### Searching among crystals of space group C2/c for a target band gap

The target is a band gap of 5.28 eV, within 0.20 eV, among 15 crystals of space group C2/c. Calculations with PBEsol in Quantum ESPRESSO were done for one candidate at a time. The mean atomic mass of each candidate is already known and is listed in the table below.

| candidate | mean atomic mass (u) |
|---|---|
| La2SeO6 | 50.31 |
| Ta2VC3 | 74.81 |
| CaVCl5 | 38.32 |
| TiSiGe | 49.53 |
| RbSbO2 | 59.81 |
| NaVO3 | 24.39 |
| Si2SnO6 | 30.10 |
| Li2HfO3 | 40.06 |
| LiInSi2O6 | 27.39 |
| NaAlSi2O6 | 20.21 |
| CaCoSi2O6 | 25.12 |
| Zr3HfO8 | 48.35 |
| NaScSi2O6 | 22.01 |
| Ta2O5 | 63.13 |
| AlAuO3 | 54.39 |

Among crystals of space group C2/c, previous results show that the band gap is mostly smaller where the mean atomic mass is higher, so the choice was guided by the mean atomic mass.

The first candidate is RbSbO2, and its band gap comes out as 2.13 eV.

Since the result is too low, I moved to Si2SnO6, whose mean atomic mass is lower at 30.10 u, and this gives 3.23 eV.

As this is too low, a crystal with a lower mean atomic mass was needed, and NaAlSi2O6, at 20.21 u, gives 5.26 eV.

This is close enough to 5.28 eV to meet the tolerance, so this crystal is the one that was wanted.